# SiGe (P2/c): the mean nearest-neighbour distance as a function of the biaxial strain in the (001) plane

The aim is to find the biaxial strain in the (001) plane at which SiGe (P2/c) has a mean nearest-neighbour distance of 2.5501 Å, to within 0.0006 Å. Each run uses PBE in GPAW. The accessible settings are limited to 0, +1.5, +3 and +4.5 %.

A first calculation at 0 % yields 2.5354 Å. The current result is too low, and stretching a crystal usually moves its atoms apart. This points to +3 % as the next setting. The run there gives 2.5485 Å. The value moved toward the target without reaching it, so the search continues to +4.5 %. There the result is 2.5500 Å. This is within the tolerance, and the search ends.